The question addressed here is which biaxial strain in the (0001) plane gives LaGa2Pt3 (P6/mmm) a volume per atom of 18.410 Å³, to within 0.030 Å³. Runs are carried out with WC in GPAW. Calculations can be run only at the following settings: 0, +1, +2 and +3 %.

The search begins at 0 %, where the value is 18.155 Å³.

The value so far is too low. Since stretching a crystal usually gives it more volume, the next setting lies on the side this indicates, and +1 % gives 18.393 Å³.

That lies within tolerance of the target of 18.410 Å³, and the search stops after two runs.